**CaS (rock salt): adjusting the strain along [001] under uniaxial stress to reach a set band gap**

Using GPAW 26.7.0 and PBE0@PBE, we search for the strain along [001] under uniaxial stress at which CaS (rock salt) reaches a band gap of 4.198 eV within 0.005 eV. Before these calculations, all structures were relaxed with a different method, PBEsol. Calculations are available only at the following settings: -2, -1, 0, +1 and +2 %.

Starting at 0 %, the calculation yields 4.184 eV. So far the value is below the target. A second point at +1 % gives 4.199 eV. This is within the tolerance, so the search ends.